Finding the biaxial strain in the (010) plane at which Na2CaSnO4 (C2/m) has a given minimum direct gap

We want the minimum direct gap of Na2CaSnO4 (C2/m) to be 1.951 eV, within 0.010 eV. The question is which biaxial strain in the (010) plane gives this. Calculations with LDA in GPAW answer it. The structures used here come from an earlier relaxation with PBEsol. The allowed settings are -1.6, -0.8, 0, +0.8 and +1.6 %. We cannot run a calculation at any other setting.

At 0 %, the first calculation gives 2.022 eV. We are too high, but one run cannot show the way. The next run is at -1.6 %. It gives 2.155 eV. A straight line through the last two runs reaches the target at about +0.85 %. The nearest setting available is +0.8 %. It gives 1.956 eV. This value is close enough to the target of 1.951 eV. The search stops here.